# Target mean nearest-neighbour distance of ZrZnIr4 (F-43m) and the corresponding pressure

Calculations with MACE-MPA-0 in MACE were used to find the pressure at which ZrZnIr4 (F-43m) attains a mean nearest-neighbour distance of 2.729 Å, within 0.001 Å. Runs are restricted to the settings 0, 1.5, 3, 4.5 and 6 GPa.

The calculation at 0 GPa, the first of the series, gave 2.735 Å. Because pressure usually brings the atoms closer together, a value that is too high indicates on which side the next setting should lie. Accordingly, 1.5 GPa was tried, with a result of 2.729 Å. This lies within the tolerance, and the search was ended after two runs.